At which biaxial strain in the (100) plane does AgMo (Cmmm) have a volume per atom of 16.189 Å³? A deviation of up to 0.006 Å³ is accepted. The search uses r2SCAN calculations run in VASP 6.6.1. The set of accessible settings is limited to -2.4, -1.6, -0.8 and 0 %.

Run 1: -1.6 %. Result: 16.101 Å³.

The current value is too low. It is known that stretching a crystal usually gives it more volume. The next setting is chosen on that basis. The run uses 0 %. It gives 16.187 Å³. The tolerance is met. The search concludes with two runs in total.